For Pd2TeSeS2 (Pc), we look for the strain along [001] under uniaxial stress that gives a minimum direct gap of 0.925 eV within 0.007 eV, using LDA calculations in Quantum ESPRESSO. We take the crystal structures as relaxed with r2SCAN and do not relax them again. We restrict the calculations to the settings 0, +1.2, +2.4 and +3.6 %, since the setup admits no others.

We start at 0 % and obtain 0.831 eV. The first run uses the outermost setting and returns a value that is too low, so every remaining candidate lies on one side of it. The next run uses +2.4 % and gives 0.922 eV. That meets the tolerance, so no further run is needed.